For Al2AsP (R3m), the biaxial strain in the (0001) plane that brings the density to 3.090 g/cm³ within 0.004 g/cm³ was sought through calculations with PBEsol in Quantum ESPRESSO 7.5. The settings available for the runs are limited to -1, -0.5, 0, +0.5 and +1 %.

The search was begun at 0 %, where 3.068 g/cm³ was obtained. The result up to this point was too low. This, together with the fact that stretching a crystal usually lowers its density, led to −1 % being calculated next, and 3.114 g/cm³ was obtained. A straight line through the last two runs reaches the target at about −0.48 %. The nearest available setting, −0.5 %, gave 3.091 g/cm³. As this falls within the tolerance, no further settings were examined.